The aim is to find the biaxial strain in its plane at which the mean nearest-neighbour distance of Zr4Se7S (single layer) reaches 2.666 Å, within 0.002 Å. Calculations with r2SCAN in the unnamed code are used to answer this. Calculations are available only at the settings -1.5, 0, +1.5 and +3 %.

The initial run is made at 0 % and gives 2.662 Å. It is established that stretching a crystal usually moves its atoms apart. Since the value so far is too low, the search moved to +3 %, where the calculation gave 2.685 Å. The target is bracketed by the runs at 0 % and +3 %. A calculation at +1.5 %, in between, gives 2.673 Å. No available setting meets the tolerance. The settings 0 % and +1.5 % are neighbours, and the target of 2.666 Å lies between their results, but neither result is close enough. The closer of the two is 0 %, with 2.662 Å. A straight line between the two results reaches the target at about +0.5 %.